In this example we ask at which biaxial strain in the (010) plane the volume per atom of PdSe2O5 (C2/c) reaches 14.477 Å³, within 0.030 Å³. We answer the question with calculations using rev-vdW-DF2 in VASP 6.6.1. The calculations can be carried out only at the following settings: -3, -2, -1 and 0 %.

The first run, at -3 %, gives 13.901 Å³.

The value so far is too low. We know that stretching a crystal usually gives it more volume, so the next setting to try is -1 %. It gives 14.270 Å³.

A linear estimate from the last two runs places the target near +0.1 %. The closest setting we can use is 0 %, and there the result is 14.469 Å³.

The result meets the target of 14.477 Å³ within the tolerance, and no further runs are needed.

To close this part, the runs are shown once more in a single table, in the order in which they were done.

```
strain (%)	volume per atom (Å³)
-3	13.901
-1	14.270
0	14.469
```